Our goal is an electronic permittivity of 4.68, within 0.10, among 12 crystals of three elements. We run SOGGA in VASP on one candidate at a time. The table below lists the band gap of each candidate, taken from earlier calculations.

```json
[
  {"candidate": "HfSi3O8", "structure": "Immm", "band gap (eV)": 3.5},
  {"candidate": "SrTiO3", "structure": "R-3", "band gap (eV)": 3.7},
  {"candidate": "MgBe3Se4", "structure": "P-43m", "band gap (eV)": 2.5},
  {"candidate": "LiTaO3", "structure": "cubic perovskite", "band gap (eV)": 2.3},
  {"candidate": "Hf3SiO8", "structure": "Immm", "band gap (eV)": 2.7},
  {"candidate": "LaLuO3", "structure": "P-6m2", "band gap (eV)": 1.7},
  {"candidate": "BaTiO3", "structure": "P4mm", "band gap (eV)": 1.8},
  {"candidate": "YAlO3", "structure": "R-3c", "band gap (eV)": 5.0},
  {"candidate": "Y3AlO6", "structure": "R3", "band gap (eV)": 4.5},
  {"candidate": "NaGaSe2", "structure": "I-42d", "band gap (eV)": 1.7},
  {"candidate": "TaAgO3", "structure": "cubic perovskite", "band gap (eV)": 1.6},
  {"candidate": "BaTiO3", "structure": "R-3", "band gap (eV)": 3.5}
]
```

Earlier results for crystals of three elements show that those with a larger band gap mostly have a lower electronic permittivity. We use this to guide the choice.

We start with HfSi3O8, which gives 3.98.

Too low. We pick Hf3SiO8, whose band gap is smaller at 2.7 eV, and obtain 4.64.

That matches the target within the tolerance, and the search ends with this crystal.